**Required strain along [001] under uniaxial stress for a given volume per atom of KTaO3 (cubic perovskite)**

This memo records a search for the strain along [001] under uniaxial stress at which KTaO3 (cubic perovskite) reaches a volume per atom of 12.445 Å³, give or take 0.020 Å³. All runs use r2SCAN in GPAW 26.7.0. Only the following settings can be run: -4.5, -3, -1.5 and 0 %.

A first calculation at -1.5 % yields 12.571 Å³. It is known that stretching a crystal usually gives it more volume. The value I have is too high, so I stepped to -4.5 % on the appropriate side and obtained 12.310 Å³. From the last two runs, a linear estimate points to about -2.9 %, so I chose -3 % as the nearest available setting. It gives 12.439 Å³. This is close enough to the target of 12.445 Å³, and the search ends after three runs.